This section describes a search for the pressure at which the calculated change in volume per atom of Mo5SiB2 (I4/mcm) equals −3.28 % within 0.10 %. All runs used r2SCAN as implemented in GPAW. Runs are available at 2.5, 5, 7.5 and 10 GPa and at no other settings.

At 2.5 GPa, the calculated value is −0.88 %.

Since the first run was made at an extreme setting and the value obtained was too high, the remaining settings all lie on one side. Of these, 7.5 GPa is the next, and it gives −2.51 %.

A linear estimate based on the last two points places the target near 9.9 GPa. We therefore ran at 10 GPa, the closest setting available, and obtained −3.27 %.

This meets the target within the tolerance, and the search is therefore complete.